## Looking among crystals of four elements for a given volume per atom

I go through 14 crystals of four elements one by one, calculating the volume per atom with PW91 in VASP 6.6.1, until one is within 0.6 Å³ of 10.6 Å³.

The candidates with their known mean atomic mass:

| candidate | structure | mean atomic mass (u) |
|---|---|---|
| HfTiWC | P-6m2 | 105.55 |
| SrHfCu2Sb4 | P4mm | 110.03 |
| GaTlAsP | R3m | 95.00 |
| HfTiPb2O6 | Amm2 | 73.68 |
| Na2MnZnO4 | P-6m2 | 28.79 |
| Sr2ScNbO6 | P4/mmm | 40.91 |
| Y2TiPbO6 | R32 | 52.89 |
| LaLu2YO6 | P4/mmm | 67.38 |
| AlInAsP | Pmm2 | 61.92 |
| MgZnSnO4 | Imma | 38.91 |
| Na2TaZnO4 | P-6m2 | 44.54 |
| Al2InBN4 | P-42m | 29.45 |
| SrLi3GaTe4 | P-43m | 76.51 |
| Cs2Al2SO3 | R-3m | 49.98 |

Earlier results for crystals of four elements show that those with a higher mean atomic mass mostly have a larger volume per atom. I use this to choose the next candidate.

First candidate: HfTiWC. Its volume per atom comes out as 15.3 Å³. The result is too high. Next is GaTlAsP, with a mean atomic mass of 95.00 u, which is lower. It gives 26.1 Å³. GaTlAsP does not follow the guide: its result is further off. So mean atomic mass is not the only thing that matters, and I continue. Since the value is too high, I pick Al2InBN4, whose mean atomic mass is lower at 29.45 u. Result: 10.4 Å³. This is the crystal sought. Search finished after three runs.